The question was at which biaxial strain in its plane the mean nearest-neighbour distance of GaIn3Se3S (single layer) reached 2.5874 Å, within 0.0020 Å. It was answered with PBE calculations in GPAW. Runs were available for -2.4, -1.2, 0, +1.2 and +2.4 %, and only for these.

The run at 0 % came first and yielded 2.5629 Å. +2.4 % was run next and gave 2.5878 Å. It lay on the side indicated by physics, since stretching a crystal usually moves its atoms apart and the value so far had been too low. Since this met the target within the tolerance, the search was complete after two runs. Interpolation between the runs put exactly 2.5874 Å at about +2.36 %.